The question here is which pressure gives CoW5 (Cmmm) a lattice parameter a of 3.113 Å, within 0.001 Å. We calculate the lattice parameter a with EAM, using LAMMPS. The calculations are possible at 0, 2.5, 5 and 7.5 GPa and at no other setting.

At 0 GPa, our first run yields 3.130 Å. The current value is too high, and pressure usually shortens the lattice parameters. The next setting is therefore 2.5 GPa. It returns 3.122 Å. From a linear estimate based on the last two runs, we expect the target near 5.3 GPa. We run at 5 GPa, the closest available setting, and obtain 3.113 Å. The result falls within the tolerance, so no further run is needed.